I looked for the pressure that brings the change in volume per atom of K2ReCl2F4 (P4/mmm) to −16.78 %, within 0.80 %, using PBE in GPAW and trying one setting after another. The settings open to us are 1.5, 3, 4.5 and 6 GPa, and no other values can be run.

My starting point was 3 GPa, and the result there was −14.70 %.

It was too high, and without a second point I had no idea which way to go, so I ran 4.5 GPa as well, giving −18.70 %. The search ended without a match. The target of −16.78 % lies between the results for the neighbouring settings 3 GPa and 4.5 GPa, but neither comes within the tolerance. 4.5 GPa is the closer one, giving −18.70 %. Interpolating linearly between the two, the target would be reached at about 3.8 GPa.